# Dependence of the volume per atom of PdPt3Si3Ge (Pm) on biaxial strain in the (001) plane

This section determines the biaxial strain in the (001) plane at which the volume per atom of PdPt3Si3Ge (Pm) reaches 15.67 Å³, within 0.02 Å³. The question is answered by calculations with PBE in the unnamed code. Only the settings -0.8, 0, +0.8 and +1.6 % are accessible to calculation.

The search begins at −0.8 %, where the result is 15.56 Å³.
It is known that stretching a crystal usually gives it more volume. As the value at this stage is too low, the search proceeds to +0.8 %, which gives 15.80 Å³.
A linear estimate based on the last two results places the target near −0.07 %. The run is therefore made at 0 %, the closest available setting, and yields 15.68 Å³.
This value lies within the tolerance, and the search concludes.